## Determination of the biaxial strain in its plane at which MoSe2 (single layer) attains a specified film height

For MoSe2 (single layer), the biaxial strain in its plane is to be found at which the film height equals 3.339 Å within 0.006 Å. Runs are made with GFN1-xTB in tblite. No settings other than -3, -1.5, 0, +1.5 and +3 % are available for runs.

The first run, at -1.5 %, gives 3.399 Å.

This is too high. Since one run does not show which direction to take, a second run is made at -3 %, giving 3.431 Å.

On a straight line through the last two results the target lies near +1.3 %. This is approximated by +1.5 %, which gives 3.343 Å.

Agreement with the target within the tolerance is reached, and the search is closed, three runs having been made.